# RbBr (rock salt): the biaxial strain in the (001) plane that gives a chosen in-plane stress

This section asks which biaxial strain in the (001) plane gives RbBr (rock salt) an in-plane stress of -0.7 GPa, within 0.1 GPa, and answers it with PBEsol calculations in VASP. Calculations can be done at -1.6, -0.8, +0.8 and +1.6 % and at no other setting.

At +0.8 %, the first run gives 0.3 GPa.

It is known that more stretching needs more tensile stress. With the current value too high, the search continues at -0.8 %, which yields -0.3 GPa.

A linear estimate from the last two runs puts the target at about -1.87 %. The nearest available setting, -1.6 %, gives -0.7 GPa.

This agrees with -0.7 GPa to within the tolerance, and the search is complete.